A crystal with a target minimum direct gap among crystals that contain sulfur

Which of 8 crystals that contain sulfur has a minimum direct gap of 1.9 eV, within 0.1 eV? I calculated the minimum direct gap for one candidate at a time, using r2SCAN in GPAW 26.7.0. The formation energy for each candidate, from earlier calculations:

```
candidate        formation energy (eV/atom)
Na3TaS4 (I-43m)                     −1.3439
Ge2BiSbS5 (Cm)                      −0.2561
AlAgTeS (Pmm2)                      −0.3855
KNbS3 (R3m)                         −1.2102
BiS2 (C2/m)                         −0.3615
SnSeS (Imma)                        −0.4681
Cs2LiVS4 (Fddd)                     −1.4458
Cd2SeS (Pmmn)                       −0.6880
```

For crystals that contain sulfur, earlier results show a smaller minimum direct gap mostly in those with a higher formation energy. The search follows this.

1. The search begins with Cd2SeS, whose minimum direct gap is 0.4 eV.
2. Below the target. Cs2LiVS4 has a lower formation energy, −1.4458 eV/atom, and gives 1.9 eV.

This crystal is the one being sought, so the search ends after two runs.